### Al2O3 (C2/m): choice of thickness of a film with (001) faces for a target surface energy

Question: which thickness of a film with (001) faces brings the surface energy of Al2O3 (C2/m) to 1.721 J/m², within 0.001 J/m²? Method: PET-MAD-S 1.6 in UPET 0.3.1. The choice of setting is limited to 5.5, 10.9, 16.4 and 21.9 Å.

At 10.9 Å, the first result is 1.712 J/m². The result is too low. With only one point, the direction is unknown. A second run at 5.5 Å gives 1.161 J/m².

The value moved away from the target. The search turns to 21.9 Å, on the other side. The result is 1.723 J/m². The results at 10.9 Å and 21.9 Å bracket the target. 16.4 Å lies between them and is tried next. The result is 1.721 J/m². That is within the allowed distance from 1.721 J/m². The search is complete.